For CoSi (P2_13), the volume per atom depends on the share of Si replaced by Ge. This search finds the share of Si replaced by Ge that gives a volume per atom of 12.053 Å³, within 0.080 Å³. The calculations are done with PBE in the unnamed code. Runs are possible only at the following settings: 0, 25, 50, 75 and 100 %.

The search starts at 50 %. The result is 11.652 Å³. This value is too low. A single run does not show which direction raises it. A second run is therefore made at 25 %. It gives 11.258 Å³. A straight line through the last two runs reaches the target at about 75 %. The nearest available setting is 75 %. The run at 75 % gives 12.053 Å³. This meets the tolerance. The workflow ends the search.